## TaNb3P4 (Pmm2): finding the biaxial strain in the (010) plane that gives a chosen mean nearest-neighbour distance

The task is to find the biaxial strain in the (010) plane that gives TaNb3P4 (Pmm2) a mean nearest-neighbour distance of 2.5250 Å, to within 0.0020 Å. The mean nearest-neighbour distance is calculated with MACE-MPA-0 in MACE 0.3.16. Runs are possible at -1.2, 0, +1.2 and +2.4 % and at no other setting.

The first run, at 0 %, gives 2.5142 Å. At this stage the value is too low. Because stretching a crystal usually moves its atoms apart, the search moves to +1.2 %. The result is 2.5256 Å. The result falls within the tolerance around the target. The search is complete after two runs.